## Search over biaxial strain in the (010) plane for a prescribed volume per atom of Zr5Hf2N7 (C2/m)

Calculations with PET-OMat-S in UPET 0.3.1 are carried out at several settings of biaxial strain in the (010) plane in order to determine where the volume per atom of Zr5Hf2N7 (C2/m) reaches 12.18 Å³, within 0.04 Å³. Calculations are available only at the following settings: -2.4, -1.2, 0, +1.2 and +2.4 %.

The first run, at -2.4 %, gives 11.65 Å³. With the value too low, the relation that stretching a crystal usually gives it more volume determines the side on which to continue. The run at 0 % returns 12.00 Å³. A straight line through the last two runs reaches the target at about +1.2 %. The nearest available setting is +1.2 %, which gives 12.18 Å³. As this lies within the tolerance, the search terminates here.